**Which of the crystals of space group C2/m that contain chlorine has the effective electron mass we want?**

Among 11 crystals of space group C2/m that contain chlorine, which one has an effective electron mass of 0.542 mₑ, within 0.010 mₑ? I find out with PBE+D3(BJ) calculations in VASP, one crystal at a time.

From earlier calculations I already know the band gap of every candidate:

```json
[
  {"candidate": "Mg3Bi2S2Cl8", "band gap (eV)": 1.937},
  {"candidate": "NaInCl4", "band gap (eV)": 3.233},
  {"candidate": "LuAuCl4", "band gap (eV)": 1.669},
  {"candidate": "Mg2CdCl6", "band gap (eV)": 4.173},
  {"candidate": "GaAgCl4", "band gap (eV)": 1.925},
  {"candidate": "CuAsCl4", "band gap (eV)": 0.327},
  {"candidate": "ZnCdCl4", "band gap (eV)": 3.652},
  {"candidate": "InAgCl4", "band gap (eV)": 1.796},
  {"candidate": "AlAgCl4", "band gap (eV)": 2.946},
  {"candidate": "ZnCd2Cl6", "band gap (eV)": 3.554},
  {"candidate": "MgCdCl4", "band gap (eV)": 3.902}
]
```

Among crystals of space group C2/m that contain chlorine, earlier results show that a larger band gap mostly comes with a smaller effective electron mass. So I use the band gap to decide which candidate to try. I start with MgCdCl4. The calculation gives 0.454 mₑ. This is too low, so I take a crystal with a smaller band gap next: NaInCl4, whose band gap is 3.233 eV. It gives 0.535 mₑ. This is the crystal I was looking for, so the search ends after two runs.